In this exercise I search 13 crystals that contain sulfur for a Grüneisen parameter of 1.083, within 0.040, calculating one candidate at a time with r2SCAN in VASP 6.6.1.

Earlier calculations give the shear modulus for each candidate, as listed here.

| candidate | structure | shear modulus (GPa) |
|---|---|---|
| TiS2 | Fd-3m | 34.0 |
| ZrS2 | Fd-3m | 30.1 |
| Mg5Se4S | Immm | 48.7 |
| TlAgS | Pnma | 10.8 |
| IrSbS | P2_13 | 97.3 |
| Ba5Se4S | Immm | 23.4 |
| Cu2HgSiS4 | I-42m | 30.8 |
| SrS | rock salt | 35.1 |
| Ca5Se4S | Immm | 37.2 |
| SiS2 | I-42d | 22.1 |
| CdSO4 | Cmcm | 29.6 |
| InS | Pnnm | 19.9 |
| MgSO4 | Cmcm | 58.1 |

For crystals that contain sulfur, a higher shear modulus has mostly gone with a larger Grüneisen parameter in earlier results, and this guides my choice.

1. Starting with CdSO4, I find 0.480.
2. This is too low, so I take a crystal with a higher shear modulus next: MgSO4, whose shear modulus is 58.1 GPa. It gives 1.114.

This is the crystal I was looking for, so the search ends after two runs.